This brief seeks the strain along [010] under uniaxial stress that brings the density of Zr2HfNb2N5 (Cm) to 8.92 g/cm³ within 0.01 g/cm³, using PET-MAD-S 1.6 in UPET 0.3.1. The choice of setting is confined to -3, -1.5, 0, +1.5 and +3 %.

Starting at 0 % gives 8.82 g/cm³.
With the result too low and given that stretching a crystal usually lowers its density, the search moves to -3 %: 8.92 g/cm³.
This is within the tolerance, so the search ends.